Crystals of space group Fm-3m screened for a target density

Among 9 crystals of space group Fm-3m, the task is to find one with a density of 4.59 g/cm³, within 0.20 g/cm³. The density is calculated with PBEsol in the unnamed code, one candidate at a time.

Below is a table of the candidates and their known mean atomic mass.

```
candidate	mean atomic mass (u)
AuPt7	195.3
Sr2HfGeO6	52.2
K2OsBr6	83.1
Nb3Ru	94.9
SrMg3	40.1
In2Ni6C	66.0
Sr2ZrTiO6	41.0
La2TiNiO6	48.0
YH3	23.0
```

Earlier results for crystals of space group Fm-3m show that those with a higher mean atomic mass mostly have a higher density. This guides the choice of candidates.

We start with In2Ni6C, which gives 9.39 g/cm³.

This is too high, so the next candidate has a lower mean atomic mass: YH3, whose mean atomic mass is 23.0 u. It gives 4.60 g/cm³.

The result lies within the tolerance, which makes this the crystal the search set out to find.